The aim here is to find the biaxial strain in the (110) plane at which CaO (rock salt) has a volume per atom of 13.28 Å³, within 0.03 Å³. The calculations use PBEsol in CP2K 2026.2. Runs exist for -3.6, -2.4, -1.2 and 0 % and for no other settings.

The search begins at 0 %, with a result of 13.73 Å³. So far the result is too high. We know that stretching a crystal usually gives it more volume, so the search moves to -2.4 %. That run gives 13.26 Å³. This is close enough to the target of 13.28 Å³, and the search ends after two runs.